At which pressure does the lattice parameter c of SrTi2PbO6 (P4/mmm) reach 3.9001 Å, within 0.0060 Å? Calculations with MACE-MPA-0 in MACE are used to answer this. Calculations are available at 0, 5, 10 and 20 GPa and at no other settings.

A first calculation is made at 0 GPa and returns 3.9647 Å.

It is known that pressure usually shortens the lattice parameters. Given a value that is too high, the search turns to 5 GPa, where the result is 3.9293 Å.

A straight line through the last two runs reaches the target at about 9.1 GPa. The nearest available setting is 10 GPa, which gives 3.8975 Å.

With this result inside the tolerance, the search stops here, having taken three runs.